### TiSi (Pnma): volume per atom controlled by biaxial strain in the (010) plane

The aim was to find the biaxial strain in the (010) plane for which the volume per atom of TiSi (Pnma) equals 14.35 Å³ within 0.02 Å³. All runs used PBEsol in VASP. Calculations are available only at the following settings: -0.8, 0, +0.8 and +1.6 %.

At 0 %, the calculation gives 14.50 Å³. It is known that stretching a crystal usually gives it more volume. As the value so far was too high, the search moved to -0.8 %, where the result was 14.35 Å³. This lies within the tolerance of the target value, and the search therefore stops here.